For CoRh (R-3m), the thickness of a film with (10-10) faces is to be found at which the net spin moment per atom equals 1.296 μB within 0.006 μB. Runs are made with PBEsol in VASP. Only the settings 3.8, 4.5, 5.3 and 6 Å can be used for runs.

The search is begun at 4.5 Å, where 1.241 μB is found.
As the result is too low and a single run does not indicate the direction, a second calculation is performed at 3.8 Å, yielding 1.298 μB.
The target of 1.296 μB is thus reached within the tolerance, and the search ends here.